### Reaching a target density in CsPbBr3 (cubic perovskite) by adjusting the share of Pb replaced by Sn

We want to find the share of Pb replaced by Sn at which CsPbBr3 (cubic perovskite) has a density of 4.61 g/cm³, give or take 0.02 g/cm³. To find it, we run PET-OMat-S+D3(BJ) calculations in UPET 0.3.1. The available settings are limited to 0, 25, 50, 75 and 100 %.

The first run, at 50 %, gives 4.38 g/cm³. That is too low, and a single run doesn't tell us which way to go, so a second run is made at 25 %. It gives 4.50 g/cm³. Drawing a straight line through the last two results, we expect the target near 2 %. We take the closest available setting, 0 %, and get 4.62 g/cm³. The result falls within the tolerance, so the search is finished after three runs.